A minimum direct gap of 5.7 eV, within 0.1 eV, is sought among 10 crystals of space group P6_3/mmc that contain oxygen. Candidates are calculated one after another with mBJ in VASP. The calculations used structures relaxed beforehand with PBEsol.

For all candidates, the mean atomic mass is known in advance. The values are as follows.

| candidate | mean atomic mass (u) |
|---|---|
| GaAgO2 | 52.40 |
| CsYO2 | 63.45 |
| GaInO3 | 46.51 |
| AlAgO2 | 41.71 |
| Cs3AgO | 104.52 |
| YScO3 | 36.37 |
| InAgO2 | 63.67 |
| MgO | 20.15 |
| KLiO2 | 19.51 |
| YAgO2 | 57.19 |

Earlier results for crystals of space group P6_3/mmc that contain oxygen suggest a rule. A higher mean atomic mass mostly comes with a smaller minimum direct gap. Candidates were chosen with this in mind.

AlAgO2 is calculated first. Its minimum direct gap comes out as 3.8 eV. The result is too low. The next crystal, KLiO2, has a lower mean atomic mass of 19.51 u. It yields 5.6 eV. At 5.6 eV, KLiO2 meets the target of 5.7 eV. This took two runs in all.